The task is to find the biaxial strain in the (0001) plane at which IrMo (R-3m) has a Fermi velocity of 5.632 ×10⁵ m/s, within 0.030 ×10⁵ m/s, using PBE calculations in the unnamed code. Runs are possible at 0, +1.5, +3 and +4.5 %, and at no other settings.

The search opens at 0 %, with a result of 6.165 ×10⁵ m/s.

With the first run at a limit of the range and its value too high, the remaining candidates all lie on one side. Trying +3 % next gives 5.904 ×10⁵ m/s.

Closer, but not close enough. Pushing on to +4.5 % gives 5.651 ×10⁵ m/s.

This lands close enough to the target of 5.632 ×10⁵ m/s, and the search stops there.